Selecting among crystals of space group P4/mmm by minimum direct gap

Among 12 crystals of space group P4/mmm, one with a minimum direct gap of 1.965 eV, within 0.100 eV, is sought. Calculations use PBE in CP2K, one candidate per run.

The table lists the formation energy of every candidate, taken from earlier calculations.

```
candidate,formation energy (eV/atom)
Tl5ICl4,-0.954
K2ICl,-1.802
CaZrAl2O6,-2.925
Ba2Hf3PbO9,-3.159
CaTiSO2,-2.448
Ba2Zr3PbO9,-3.013
MgZrAl2O6,-2.669
Rb2LiBiCl6,-1.555
Sr3HfSn2O9,-2.502
CaPbF4,-3.123
LiHf2BiO6,-2.598
BaCaTi2O6,-3.092
```

Earlier results for crystals of space group P4/mmm mostly pair a higher formation energy with a smaller minimum direct gap. The next candidate is chosen on that basis. First run: LiHf2BiO6, giving 2.640 eV. The value is too high. CaTiSO2, whose formation energy is higher at −2.448 eV/atom, gives 1.292 eV. A straight-line estimate gives a formation energy of about −2.523 eV/atom. Of the remaining candidates, Sr3HfSn2O9 at −2.502 eV/atom is nearest. Result: 1.963 eV. That meets the target within the tolerance. This crystal is the one sought, and the search ends here.